A search among crystals that contain hafnium for a prescribed formation energy

For 10 crystals that contain hafnium, the formation energy is computed candidate by candidate with PBEsol in Quantum ESPRESSO 7.5 until one reaches -2.3746 eV/atom within 0.0900 eV/atom.

The candidates and their known mean atomic mass:

```
candidate       structure  mean atomic mass (u)
Hf3Nb2N5             R-3m                  79.1
HfTiS4              P-4m2                  59.1
Hf2Ti2CrN5           I4mm                  57.5
HfTaZnRe            F-43m                 152.8
HfZnCd               Imma                 118.8
HfTi6N7            I4/mmm                  40.3
HfCd2         cubic Laves                 134.4
Hf3Nb3Al6C10        P-3m1                  49.8
HfTi2VO8              P-1                  37.8
ZrHfSn2Se8             C2                  94.9
```

The selection is guided by earlier results for crystals that contain hafnium: in these, mean atomic mass and formation energy mostly increase together. Starting with HfZnCd, the formation energy is -0.0425 eV/atom. Since the result is too high, the next candidate has a lower mean atomic mass. HfTi6N7, with 40.3 u, gives -1.9388 eV/atom. The next candidate, HfTi2VO8, has a lower mean atomic mass of 37.8 u, chosen because the last result was too high. Its result is -3.0262 eV/atom. We find no crystal that meets the criterion. The expected mean atomic mass lies between 37.8 u and 40.3 u, as inferred from the computed values and the rule used to select candidates. None of the candidates not yet computed has a mean atomic mass in that range. The closest computed value, -1.9388 eV/atom, belongs to HfTi6N7.